Among 12 crystals that contain aluminium, one with a band gap of 0.937 eV, within 0.200 eV, is sought. Candidates are calculated one at a time with r2SCAN in GPAW.

Earlier calculations give the following values of formation energy for the candidates:

| candidate | structure | formation energy (eV/atom) |
|---|---|---|
| ScAlGaN3 | P3m1 | −1.2048 |
| AlGaCu10Hg4 | Cmmm | 0.0374 |
| Al5AgWMo | P4/mmm | −0.0938 |
| Al5Ga3Au4 | P-43m | −0.3944 |
| Al3CoNiPt | Amm2 | −0.7394 |
| CaHfAl2O6 | R32 | −3.3122 |
| La2LuAlO6 | R3 | −3.4632 |
| Al8Cu3Ru | C222 | −0.2274 |
| AlInSbAs | P-4m2 | −0.3443 |
| KAlMo2O8 | P-3m1 | −2.4518 |
| TaAlRu | Amm2 | −0.3887 |
| Al5In3As4P4 | P1 | −0.5627 |

For crystals that contain aluminium, earlier results link a higher formation energy mostly to a smaller band gap. The search uses this to choose candidates.

For KAlMo2O8, the first candidate, the band gap is 4.247 eV.

To bring the value down, Al8Cu3Ru with a higher formation energy (−0.2274 eV/atom) is calculated next: 0.000 eV.

A linear estimate from the last two results places the target near a formation energy of −0.7182 eV/atom. The closest remaining candidate is Al3CoNiPt, at −0.7394 eV/atom, giving 0.000 eV.

Too low, hence a lower formation energy. ScAlGaN3, at −1.2048 eV/atom, gives 1.790 eV.

Formation energy of the wanted crystal, as inferred from the results and the search rule: between −1.2048 eV/atom and −0.7394 eV/atom. No untried candidate lies in this range, so the search stops here. The closest value, 1.790 eV, belongs to ScAlGaN3.